## Locating the pressure at which ZnCo3C (Pm-3m) attains a given volume per atom

We seek the pressure at which the volume per atom of ZnCo3C (Pm-3m) equals 9.73 Å³ to within 0.02 Å³. The calculations use PBEsol as implemented in the unnamed code. Runs are limited to -2, -1, 0, 0.3, 0.7, 1.5, 3, 5, 7.5 and 10 GPa, and no intermediate settings are available.

The first run, at 0.3 GPa, gives 9.99 Å³.

So far the value is too high. It is known that pressure lowers the volume per atom. The search therefore moves to 3 GPa, which gives 9.88 Å³.

A linear estimate from the last two results places the target near 6.68 GPa. We therefore run at 7.5 GPa, the closest available setting, and obtain 9.72 Å³.

The result is within the tolerance of the target value, so no further runs are needed.